# Matching a wanted electron affinity within films that contain zirconium

Among 10 films that contain zirconium, one is sought whose electron affinity is 2.527 eV within 0.100 eV. Calculations with PBEsol in GPAW 26.7.0 are run on one candidate after another.

We have the band gap for all candidates from earlier calculations. They are listed here.

\begin{tabular}{lrrr}
\hline
candidate & crystal structure & film & band gap (eV) \\
\hline
ZrCu2WO6(11-20) & R-3 & 7.8 Å & 1.0 \\
Sr2ZrTiO6(100) & I4/m & 11.2 Å & 3.0 \\
ZrSnS4(110) & Imma & 5.1 Å & 1.1 \\
BaCaZr2O6(100) & Imm2 & 11.7 Å & 3.8 \\
ZrSiGe2O8(100) & Cmmm & 9.3 Å & 1.0 \\
BaZrS3(001) & Pnma & 3.5 Å & 0.6 \\
ZrSiN2F2(010) & Fdd2 & 4.9 Å & 2.6 \\
Zr2HfS6(11-20) & P-3m1 & 7.0 Å & 0.7 \\
ZrHfO4(010) & Pmmn & 7.1 Å & 3.5 \\
ZrGeSO3(001) & – & 10 Å, S at the surface & 1.1 \\
\hline
\end{tabular}

We can use a trend seen before in films that contain zirconium: a larger band gap mostly comes with a smaller electron affinity. It points to the next candidate.

Candidate one is ZrSnS4(110), which gives 4.856 eV.

That is too high, so next is a crystal with a larger band gap. This is BaCaZr2O6(100), at 3.8 eV, and it gives 1.701 eV.

Drawing a straight line through the last two results, the target should lie near a band gap of 3.1 eV. The closest remaining candidate is Sr2ZrTiO6(100) (3.0 eV), which gave 3.180 eV.

The linear estimate is a band gap of about 3.4 eV. ZrHfO4(010), whose band gap is 3.5 eV, comes nearest and gives 2.374 eV.

The window for the band gap is 3.0 eV to 3.5 eV, based on the results so far and the rule guiding the search. Checked against the untried candidates, it comes up empty. The nearest value we found was 2.374 eV, for ZrHfO4(010). The search ends without a match.